One at a time, 13 crystals that contain zirconium are examined with PBE in VASP 6.6.1 to find a crystal whose volume per atom comes to 14.051 Å³, within 0.400 Å³.

The table below gives the known mean atomic mass of every candidate.

```json
[
  {"candidate": "BaSrZr2S6", "structure": "P-6m2", "mean atomic mass (u)": 60.0},
  {"candidate": "ZrVN", "structure": "Pmn2_1", "mean atomic mass (u)": 52.1},
  {"candidate": "MgZr4ZnO10", "structure": "Amm2", "mean atomic mass (u)": 38.4},
  {"candidate": "Zr4ZnAg", "structure": "Cmmm", "mean atomic mass (u)": 89.7},
  {"candidate": "Zr4HfNb2N7", "structure": "C2/m", "mean atomic mass (u)": 59.1},
  {"candidate": "CaZrPd6Si4", "structure": "P6/mmm", "mean atomic mass (u)": 73.5},
  {"candidate": "CaZrCu2Sn2", "structure": "R3m", "mean atomic mass (u)": 82.6},
  {"candidate": "ZrHfSiO6", "structure": "P3m1", "mean atomic mass (u)": 43.8},
  {"candidate": "Zr2AuSbO6", "structure": "P4/mmm", "mean atomic mass (u)": 59.7},
  {"candidate": "ZrSnPb2O6", "structure": "P4mm", "mean atomic mass (u)": 72.0},
  {"candidate": "ZrHfNiGe4", "structure": "Cmcm", "mean atomic mass (u)": 88.4},
  {"candidate": "ZrHfVN3", "structure": "P-3m1", "mean atomic mass (u)": 60.4},
  {"candidate": "Zr2Nb4C3", "structure": "P-3m1", "mean atomic mass (u)": 65.6}
]
```

The choice of candidates is guided by a trend seen in earlier results for crystals that contain zirconium, in which a higher mean atomic mass is mostly accompanied by a larger volume per atom.

The first calculation, for BaSrZr2S6, yields 25.346 Å³.

Since the value is too high, the next candidate should have a lower mean atomic mass. ZrHfSiO6, with 43.8 u, gives 10.108 Å³.

A linear estimate from the last two results gives a mean atomic mass of about 48.0 u. ZrVN is nearest among those left. Its mean atomic mass is 52.1 u, and it gives 13.214 Å³.

Linear estimation gives a mean atomic mass of about 54.3 u for the target. Among the candidates left, Zr4HfNb2N7 lies nearest at 59.1 u, and its result is 11.677 Å³.

Despite its mean atomic mass, Zr4HfNb2N7 leaves the value further from the target than before. The guide is imperfect, and the search goes on from here. With the value below the target, Zr2AuSbO6 is chosen for its higher mean atomic mass of 59.7 u. Its result is 13.918 Å³.

That matches the target of 14.051 Å³, so this crystal is the one being looked for.